I ask at which pressure the lattice parameter c of Zn3CdTe2Se2 (Pm) reaches 8.4028 Å, within 0.0030 Å, and answer this with LDA calculations in CP2K. For this question I was limited to 0, 0.5, 1 and 1.5 GPa.

A first calculation at 0 GPa results in 8.4238 Å. At this point my result was too high. It is known that pressure usually shortens the lattice parameters, so the next setting I chose was 1 GPa, and it yielded 8.3818 Å. A straight line through the last two runs reaches the target at about 0.50 GPa. The nearest available setting is 0.5 GPa, which gives 8.4025 Å. This is close enough to 8.4028 Å to meet the tolerance, and I stopped there.

Below, the runs appear in the order of their execution.

| pressure (GPa) | c (Å) |
|---|---|
| 0 | 8.4238 |
| 1 | 8.3818 |
| 0.5 | 8.4025 |